Calculations with PBEsol+D3(BJ) in GPAW 26.7.0 locate the pressure that brings the lattice parameter a of Cu2O (Pn-3m) to 4.1849 Å, within 0.0040 Å. Results are available solely for 0, 3, 6 and 9 GPa.

Run one, at 0 GPa, gives 4.2115 Å. It is known that pressure usually shortens the lattice parameters. As the value obtained so far is too high, 6 GPa is chosen next and yields 4.1571 Å. A straight line through the last two runs reaches the target at about 2.9 GPa, and the nearest available setting, 3 GPa, gives 4.1831 Å. This meets the target within the tolerance and concludes the search.